Goal: an elastic constant C11 of 89.93 GPa, with a tolerance of 2.00 GPa. Candidates: 11 crystals that contain arsenic. Method: MACE-MPA-0 in MACE 0.3.16, one crystal per run. The volume per atom of every candidate is known from earlier calculations and listed below.

```
candidate          volume per atom (Å³)
In6SbAs5 (P3m1)                  30.781
BaCoPtAs2 (I-4m2)                21.495
Ga7As3P4 (R3m)                   22.028
MgSnAs2 (I-42d)                  28.443
Al4Sb2AsP (R3m)                  25.517
Ce2AsP (R-3m)                    25.367
Al4Sb2AsP (I-4)                  25.398
AlGa3Sb3As (R3m)                 28.306
ScGaInAs3 (I4mm)                 22.616
CaNbAsO6 (P312)                  12.996
GaAl3As4 (P3m1)                  23.572
```

The choice rests on earlier results for crystals that contain arsenic. There, the elastic constant C11 is mostly lower where the volume per atom is larger.

First up: Ga7As3P4. Result: 133.80 GPa. The last result is above the target, so the search moves to a larger volume per atom. AlGa3Sb3As, with 28.306 Å³, gives 90.97 GPa. That matches 89.93 GPa within the tolerance, so this is the crystal.